The biaxial strain in the (110) plane at which the density of NiSi2 (fluorite) reaches 4.83 g/cm³, within 0.01 g/cm³, is determined from TPSS calculations performed with VASP 6.6.1. No settings other than 0, +0.75, +1.5 and +2.25 % were available for the calculations.

At 0 %, a value of 4.87 g/cm³ is obtained. +1.5 % was tried next, because the value so far was too high and stretching a crystal usually lowers its density. It gave 4.79 g/cm³. A straight line through the last two runs reaches the target at about +0.75 %. The nearest available setting, +0.75 %, gives 4.83 g/cm³. The tolerance is therefore satisfied, and the search was completed after three runs.